## Finding the thickness of a film with (010) faces at which TiSi (Cmmm) reaches a chosen surface energy

Calculations with LDA in VASP 6.6.1 are used to find out which thickness of a film with (010) faces brings the surface energy of TiSi (Cmmm) to 1.429 J/m², to within 0.007 J/m². Calculations can only be carried out at the following settings: 4.1, 6.1, 8.1 and 10.2 Å.

Starting at 8.1 Å, the calculated value is 1.480 J/m². The result lies above the target, but with only one run it is not clear which way to move. A second run at 4.1 Å gives 1.348 J/m². The results at 4.1 Å and 8.1 Å are on either side of the target. The next run is therefore at 6.1 Å, between them, and gives 1.427 J/m². This meets the target of 1.429 J/m² within the tolerance, and the search ends.